To find which of 12 crystals of space group Pm-3m reaches a longitudinal speed of sound of 3.20 km/s within 0.30 km/s, the longitudinal speed of sound is calculated for one candidate after another with PET-OMAD-S in UPET.

The following table gives the known mean atomic mass of every candidate.

| candidate | mean atomic mass (u) |
|---|---|
| Na4HI3 | 59 |
| Ti4C3N | 30 |
| Sr3BiN | 97 |
| CaCd3O4 | 55 |
| Cd8Cu3Pt | 107 |
| Al4PN3 | 23 |
| K4HI3 | 67 |
| Rb4ICl3 | 72 |
| Rb4I3F | 93 |
| Cs3RbH4 | 61 |
| K3AgBr4 | 68 |
| Na8Se3O | 36 |

In earlier results for crystals of space group Pm-3m, the longitudinal speed of sound is mostly lower when the mean atomic mass is higher. This is used to choose the next candidate. The first candidate is Rb4I3F, with a calculated longitudinal speed of sound of 2.44 km/s. Too low. The next choice is K3AgBr4, whose mean atomic mass is lower at 68 u. It yields 2.80 km/s. Linear estimate: mean atomic mass about 40 u. Nearest remaining candidate: Na8Se3O, at 36 u. Result: 4.11 km/s. A straight line through the last two results puts the target at a mean atomic mass of about 58 u. Of the remaining candidates, Na4HI3 comes nearest, with 59 u. It gives 3.05 km/s. This is the crystal sought, and the search ends.